Target: a strain normal to the plane of 0.16 % for Al4C3 (R-3m), within 0.03 %. Calculations with PBEsol in Quantum ESPRESSO 7.5 search over biaxial strain in the (0001) plane. Runs can be made at -1, -0.5, +0.5 and +1 % and at no other settings.

The first run, at +1 %, gives -0.29 %. The current value is too low. As a crystal that is stretched in a plane usually gets thinner across it, the search steps to -0.5 % and obtains 0.15 %. That is close enough to 0.16 %, within tolerance, so no further run is made.